Locating a chosen longitudinal speed of sound within crystals that contain copper

Among 14 crystals that contain copper, I searched for one whose longitudinal speed of sound equals 4.032 km/s to within 0.100 km/s, using LDA calculations in CP2K 2026.2, one candidate at a time.

Earlier calculations provide the volume per atom for each candidate, as listed in the following table.

| candidate | structure | volume per atom (Å³) |
|---|---|---|
| ZnInCuSe3 | Cm | 23.028 |
| Cu2HgSiTe4 | Aem2 | 27.089 |
| YCu2Pb | Heusler | 17.661 |
| LaNi2Cu3 | Cmmm | 14.109 |
| CuO | rock salt | 8.925 |
| Cu2C | antifluorite | 9.706 |
| AlCuAg | P3m1 | 14.177 |
| CuO | wurtzite | 10.769 |
| AlGaCuAgTe4 | I-4 | 27.906 |
| CuInS2 | I-42d | 20.291 |
| InCuSeS | Pmm2 | 21.916 |
| Al3Cu | P4/mmm | 14.244 |
| GaCuTeS | Cc | 21.776 |
| Cu3N | ReO3 type | 13.175 |

To choose among the candidates, I relied on earlier results for crystals that contain copper: in these, the longitudinal speed of sound is mostly lower where the volume per atom is larger.

The first candidate is AlCuAg, whose longitudinal speed of sound comes out as 4.881 km/s. To bring the result down, I turned to GaCuTeS, which has a larger volume per atom of 21.776 Å³. Its result is 4.628 km/s. The value is above the target. Moving to a larger volume per atom, I calculated Cu2HgSiTe4, whose volume per atom is 27.089 Å³, and found 3.700 km/s. A straight line through the last two results puts the target at a volume per atom of about 25.188 Å³. Of the remaining candidates, ZnInCuSe3 comes nearest (23.028 Å³), and it gives 4.238 km/s. I stopped the search at this point. The results and the search rule put the wanted volume per atom between 23.028 Å³ and 27.089 Å³, but no untried candidate lies in this interval. Of the crystals I computed, ZnInCuSe3 came closest, at 4.238 km/s.